The question was at which share of Sn replaced by Si the band gap of Li2SnF6 (P321) reached 11.563 eV, within 0.200 eV. We answered it with evGW0@PBEsol calculations in VASP. The geometries came from an earlier relaxation with HSE06. The answer had to come from runs at 0, 33.3, 66.7 and 100 %. Those were the only settings allowed.

We started at 100 %. The result was 13.613 eV. The first run had used the setting at one end of the range. Its result was too high. Only settings on one side were left. The next was 33.3 %. It gave 10.970 eV. The target lay between the results at 33.3 % and 100 %. So we tried 66.7 %, between them. It gave 11.671 eV. That met the tolerance. The search was over after three runs.

For reference, every run is listed below in the order it was made.

```
share replaced (%)  band gap (eV)
100                        13.613
33.3                       10.970
66.7                       11.671
```